# A target minimum direct gap among crystals of space group I-42m

We're looking through 14 crystals of space group I-42m for a minimum direct gap of 1.237 eV, with a tolerance of 0.100 eV. The minimum direct gap of each candidate is calculated with PBE in CP2K as we go. The table below lists the volume per atom of each candidate, known from earlier calculations.

| candidate | volume per atom (Å³) |
|---|---|
| BaCaHf2O6 | 13.9 |
| Rb3NbSe4 | 47.5 |
| Hf3TiO8 | 10.9 |
| KLaZr2O6 | 14.1 |
| Al4SbAs2P | 24.4 |
| KLaTi2O6 | 12.2 |
| CdCu2SiTe4 | 29.4 |
| Li2TiCu2S4 | 18.5 |
| Zr3HfO8 | 11.4 |
| Rb3TaSe4 | 47.3 |
| NaTi2BiO6 | 11.7 |
| Hf3SnO8 | 11.3 |
| ScAl2BiO6 | 10.4 |
| Zr2HfSnO8 | 11.6 |

Here is what guides the choice: among crystals of space group I-42m, a larger volume per atom mostly goes with a smaller minimum direct gap, going by earlier results.

The first candidate is Li2TiCu2S4, and it gives 1.476 eV.

The result exceeds the target, and the search turns to a larger volume per atom. The choice is CdCu2SiTe4, at 29.4 Å³, which yields 0.268 eV.

If the change between the last two results were linear, the target would sit at a volume per atom of about 20.7 Å³. Among those left, Al4SbAs2P is closest at 24.4 Å³. It gives 1.249 eV.

That matches 1.237 eV, so the search ends here after three runs.